The search covers 12 crystals of three elements, and ends when a candidate with a volume per atom of 15.1 Å³, within 0.9 Å³, is found. Each revPBE+D3 calculation is done in SIESTA.

The mean atomic mass of each candidate is already known and is listed below.

```
candidate                  mean atomic mass (u)
BiSb3S6 (R3m)                              76.7
RbCdF3 (cubic perovskite)                  51.0
ZnHg3Se4 (P-43m)                          122.9
Zn2SeS (P-4m2)                             60.4
SrSnO3 (Imma)                              50.9
GeSnO4 (I4_1md)                            42.6
Ga7As2P5 (R3m)                             56.6
ZnCdO2 (P-4m2)                             52.4
BiSb3Te6 (R3m)                            134.0
GaIn3Sb4 (P-43m)                          112.7
AlInO3 (Cm)                                38.0
Cu2SnS3 (Cc)                               57.0
```

Among crystals of three elements, a higher mean atomic mass has mostly gone with a larger volume per atom in earlier results. The search uses this to pick the next candidate.

The first candidate is BiSb3Te6, with a volume per atom of 33.6 Å³. As the result is too high, the search moves to a lower mean atomic mass, choosing Ga7As2P5 (56.6 u). This gives 21.7 Å³. The result exceeds the target, so a crystal with a lower mean atomic mass is needed. AlInO3, with 38.0 u, gives 11.3 Å³. On a linear estimate, the target corresponds to a mean atomic mass near 44.8 u. Among the remaining crystals GeSnO4 is closest, at 42.6 u, and its result is 11.4 Å³. Too low, so ZnCdO2 is chosen next for its higher mean atomic mass of 52.4 u. Its result is 14.6 Å³. The search is complete after five runs, as this is the crystal sought.